### Choosing one of the crystals of space group I4/mmm by its maximum zone-centre phonon frequency without LO shift

In this part I wanted to find out which of 10 crystals of space group I4/mmm has a maximum zone-centre phonon frequency without LO shift of 190 cm⁻¹, within 20 cm⁻¹. I calculated the maximum zone-centre phonon frequency without LO shift for one candidate at a time with PET-OMat-S in UPET.

Since the mean atomic mass was already available for all candidates, I collected it in this table.

```
candidate  mean atomic mass (u)
Ti2TaW5                  149.49
Mn3Fe2                    55.30
TiGe3                     66.44
Nb2VCN2                   46.13
Ti4CN3                    30.69
YPt2Sb2                  144.52
La2FeO4                   56.81
Ta2Cu3                   110.51
InNi2Cu                   73.94
ZnIn2F4                   53.00
```

Among crystals of space group I4/mmm, a higher mean atomic mass mostly goes with a lower maximum zone-centre phonon frequency without LO shift, according to earlier results. This helped me decide which candidate to try.

I started with Ta2Cu3, which gave 213 cm⁻¹. To bring the result down, I went to YPt2Sb2, which has a higher mean atomic mass (144.52 u). Its result was 199 cm⁻¹. This crystal is the one I was looking for, so the search ended there.